We search 11 crystals of space group P3m1 for an elastic constant C12 of 48.93 GPa, allowing 3.00 GPa. One candidate at a time is calculated with PET-MAD-S 1.6 in UPET 0.3.1. Previous calculations supply the mean nearest-neighbour distance for all candidates. They are collected in the following table.

```
candidate	mean nearest-neighbour distance (Å)
MgCd7Se2S6	2.5408
AlGa5P2N4	2.0092
Mg3Cd3Te5Se	2.7598
Si3Ge2Sn	2.4297
YGa5N6	1.9701
Al3GaSb2As2	2.5198
Ga5InSb6	2.6679
InCuPdBi	2.6737
Ta2Nb5VN8	1.9617
Cd8Te4Se3S	2.6735
TiNbB	2.2285
```

Guide for the search: in earlier results for crystals of space group P3m1, a larger mean nearest-neighbour distance mostly came with a lower elastic constant C12.

We start with Mg3Cd3Te5Se and obtain 30.39 GPa. The result is too low. With a smaller mean nearest-neighbour distance of 2.6679 Å, Ga5InSb6 is next and gives 28.29 GPa. The result for Ga5InSb6 moved away from the target, against the rule of thumb. So the mean nearest-neighbour distance is not all that counts, and the search goes on. Since the result falls short of the target, MgCd7Se2S6 follows, with a smaller mean nearest-neighbour distance of 2.5408 Å, and yields 50.12 GPa. This crystal is the one sought, and the search ends.